### Locating a prescribed minimum direct gap within crystals of space group R3m

Among 11 crystals of space group R3m, one with a minimum direct gap of 0.64 eV, within 0.10 eV, is wanted. Calculations with LDA in SIESTA treat one candidate at a time. Previous calculations supply the volume per atom for all candidates. They are listed below.

```
candidate	volume per atom (Å³)
BaTiO3	12.4
AlInP2	22.6
Na3LiICl3	21.8
Zn3HgPbS5	22.6
LiGaNCl	12.6
Al4TeSe2S	24.8
Ga3In2N5	12.8
GeSb2Te3Se	28.6
Cd5Se2S3	25.4
AlIn6As3P4	25.5
Al2GaIn4P7	22.9
```

Among crystals of space group R3m, a larger volume per atom has in earlier results mostly gone together with a smaller minimum direct gap. The search draws on this tendency.

For GeSb2Te3Se, the first candidate, the calculation yields 0.30 eV. Too low a result points to a crystal with a smaller volume per atom. The choice is AlIn6As3P4, with 25.5 Å³. It yields 0.23 eV. Against the rule of thumb, AlIn6As3P4 lies further from the target than before. The volume per atom is therefore not the only influence. The search goes on. Since the value is too low, the next candidate should have a smaller volume per atom. For Al2GaIn4P7 (22.9 Å³), the result is 0.84 eV. A straight line through the last two results puts the target at a volume per atom of about 23.8 Å³. Among the remaining candidates, Al4TeSe2S comes nearest with 24.8 Å³, and it gives 1.34 eV. The result for Al4TeSe2S moved away from the target, against the rule of thumb. The volume per atom is evidently not all that counts. The search continues. The next candidate, Cd5Se2S3, has a larger volume per atom of 25.4 Å³, since the last result was too high. It gives 0.69 eV. The result falls within the tolerance around the target. This crystal is therefore the one looked for, found after five runs.